Calculations with PET-OMat-S+D3(BJ), performed with UPET, are used to establish at which strain along [010] under uniaxial stress the volume per atom of ScAlCu2O4 (C2/m) comes to 11.411 Å³ within 0.007 Å³. The settings open to calculation are restricted to -1, -0.5, 0, +0.5 and +1 %.

A value of 11.272 Å³ results from the first run, at −1 %. Because the current result is too low and stretching a crystal usually gives it more volume, the search proceeds to −0.5 %. The value found there is 11.307 Å³.

A straight line through the last two runs reaches the target at about +0.99 %. The nearest available setting is +1 %, which gives 11.409 Å³. Since this falls within the tolerance, the search is complete, three runs having been made.